### Search over biaxial strain in the (001) plane for a chosen strain normal to the plane of Al4As2PN (Cm)

The question is at which biaxial strain in the (001) plane the strain normal to the plane of Al4As2PN (Cm) reaches -1.0 %, within 0.2 %. This is answered by calculations with r2SCAN in VASP 6.6.1. Apart from -3, -1.5, +1.5 and +3 %, no settings are accessible to the runs.

A first calculation was made at -1.5 %, giving 1.2 %. The value so far is too high. Since a crystal that is stretched in a plane usually gets thinner across it, the next run uses +1.5 %, which gives -1.1 %. The result is close enough to the target of -1.0 %, and two runs were needed in total. If the runs are interpolated, exactly -1.0 % corresponds to about +1.37 %.